CsRbBr2 (P4/mmm): share of Cs replaced by K required for a specified density

This search looks for the share of Cs replaced by K that brings the density of CsRbBr2 (P4/mmm) to 3.361 g/cm³, to within 0.030 g/cm³, using SevenNet-l3i5 calculations in SevenNet. The workflow accepts 0, 33.3, 66.7 and 100 % as settings and no others.

The first run, at 0 %, gives 3.946 g/cm³.
With the first run at an end of the range and its value too high, only one direction is left to explore. The workflow continues with 66.7 %: 3.550 g/cm³.
The last two runs define a straight line that meets the target at about 99 %. The nearest possible setting, 100 %, yields 3.366 g/cm³.
That lies within the tolerance, which ends the search.